Selecting among crystals of three elements by Young's modulus

The task is to find, among 13 crystals of three elements, a crystal with a Young's modulus of 375.20 GPa. The tolerance is 10.00 GPa. The calculations use MACE-MPA-0 in MACE 0.3.16, one candidate at a time.

Earlier calculations give the mean nearest-neighbour distance of each candidate. The table lists them.

| candidate | structure | mean nearest-neighbour distance (Å) |
|---|---|---|
| Ge4SnSe5 | R-3m | 2.853 |
| Ag2AuSn | Pm | 2.968 |
| ThLaZn4 | Pmma | 2.844 |
| Mg3Cu3As4 | P-43m | 2.519 |
| Si3SnO8 | P2 | 1.798 |
| Fe2NiPd | P4/mmm | 2.607 |
| SiGeSn2 | P2_1/m | 2.496 |
| AlRu2Mo | Heusler | 2.648 |
| NbCrN2 | P3m1 | 1.921 |
| PdIrSi2 | Pmn2_1 | 2.417 |
| ScNbB4 | Pmmm | 2.025 |
| TiAlAg2 | P4/mmm | 2.796 |
| AlBO3 | R-3c | 1.501 |

Among crystals of three elements, a larger mean nearest-neighbour distance mostly goes with a lower Young's modulus. Earlier results show this. We use it to choose the next candidate.

We start with PdIrSi2. The calculation gives 201.29 GPa. The value is too low. We therefore choose a crystal with a smaller mean nearest-neighbour distance. That crystal is Si3SnO8, with 1.798 Å. It gives 377.87 GPa. The value meets the target of 375.20 GPa. The search ends with this crystal.